Finding the strain along [001] under uniaxial stress that gives NiPdSi2 (Pmn2_1) a chosen transverse strain

The question here is at which strain along [001] under uniaxial stress the transverse strain of NiPdSi2 (Pmn2_1) reaches −0.353 %, within 0.040 %. We answer it with PBEsol calculations in the unnamed plane-wave code. Keep in mind that runs are possible only at -1, -0.5, +0.5 and +1 %, and at no other setting.

A first run at −0.5 % gives 0.192 %. Here the physics tells us where to go: a crystal that is stretched in one direction usually shrinks across it. Our value is too high, so we step to +1 % and get −0.365 %. This is close enough to −0.353 %, and we can stop after two runs.